**Search of films with (110) faces for a specified value of electron affinity**

This section describes a search among 13 films with (110) faces for one whose electron affinity equals 1.237 eV, within 0.100 eV. Each candidate is calculated individually with HSE06@PBE in GPAW 26.7.0. Prior to these calculations, all structures were relaxed with PBEsol. The table below lists the previously calculated band gap for each of the candidates.

| candidate | crystal structure | film | band gap (eV) |
|---|---|---|---|
| Cs2RbI3(110) | I4/mmm | 7.5 Å | 4.9 |
| GaP(110) | zinc blende | 3.9 Å | 2.6 |
| CsRbCl2(110) | P4/mmm | 6.7 Å | 5.8 |
| LuNbO4(110) | I4_1/amd | 10.1 Å | 5.8 |
| K2Tl3I5(110) | – | 15 Å, K at the surface | 2.4 |
| HfO2(110) | I4_1/amd | 4.2 Å | 4.5 |
| NaLaS2(110) | I4_1/amd | 8.1 Å | 3.6 |
| SiC(110) | zinc blende | 12.3 Å, H-capped | 2.7 |
| BAs(110) | zinc blende | 21.9 Å | 1.0 |
| InAlN2(110) | I-42d | 6.6 Å | 2.0 |
| AlN(110) | zinc blende | 9.3 Å | 3.9 |
| SiGe(110) | zinc blende | 13.8 Å, H-capped | 1.5 |
| CsCl(110) | CsCl type | 11.5 Å | 5.7 |

For films with (110) faces, previous results indicate that the electron affinity is mostly smaller where the band gap is larger. The next candidate is chosen on this basis. For SiC(110), the first crystal considered, the calculation gives 2.940 eV. Since the result exceeds the target, the next candidate should have a larger band gap. Cs2RbI3(110), at 4.9 eV, is selected and yields 1.298 eV. This crystal meets the criterion, and no further candidates need to be examined.